The question taken up next concerns Bi8Te9 (R-3m): which biaxial strain in the (0001) plane gives it a density of 7.959 g/cm³, to within 0.008 g/cm³? It is settled by calculations with PBE+D4 in CP2K. Calculations are available at 0, +0.75, +1.5 and +2.25 % and at no other settings.

At 0 %, the starting point, the result is 8.066 g/cm³.

The value so far is too high. Since stretching a crystal usually lowers its density, the next setting is +1.5 %, which gives 7.962 g/cm³.

With this result inside the tolerance, the search stops here, having taken two runs.